Calculations with SevenNet-0 in SevenNet 0.13.0 are made, one candidate after another, to find which of 13 crystals of space group P6_3mc reaches a maximum zone-centre phonon frequency without LO shift of 295.8 cm⁻¹ within 20.0 cm⁻¹.

The bulk modulus of each candidate, known from earlier calculations, is listed in the table below.

| candidate | bulk modulus (GPa) |
|---|---|
| ScNbInC | 121 |
| LaNbInC | 79 |
| YNbInC | 107 |
| NbMnFe4 | 143 |
| TiNbInC | 134 |
| Sc2SeSO | 90 |
| Zn2CuO3 | 127 |
| CaInAsO | 43 |
| TaSiC2 | 198 |
| CaIn2SbP | 39 |
| CaAlAsO | 55 |
| HfSiC2 | 193 |
| MgAuSn | 55 |

Among crystals of space group P6_3mc, a higher bulk modulus has generally gone together with a higher maximum zone-centre phonon frequency without LO shift in earlier results, and the search makes use of this.

1. The search begins with TiNbInC. Its maximum zone-centre phonon frequency without LO shift is calculated to be 539.3 cm⁻¹.
2. The value lies above the target. The search therefore turns to LaNbInC, whose bulk modulus of 79 GPa is lower, and obtains 474.0 cm⁻¹.
3. Being too high, this result points to a crystal with a lower bulk modulus. The choice falls on CaInAsO (43 GPa), which yields 413.9 cm⁻¹.
4. A lower bulk modulus is called for, as the last value was too high. For CaIn2SbP, with a bulk modulus of 39 GPa, the calculation gives 204.5 cm⁻¹.

The search is concluded with a negative result. According to the results so far and the rule applied, the bulk modulus of the sought crystal ought to lie in the interval from 39 GPa to 43 GPa. Every untried candidate lies outside it. The closest value recorded is 204.5 cm⁻¹, for CaIn2SbP.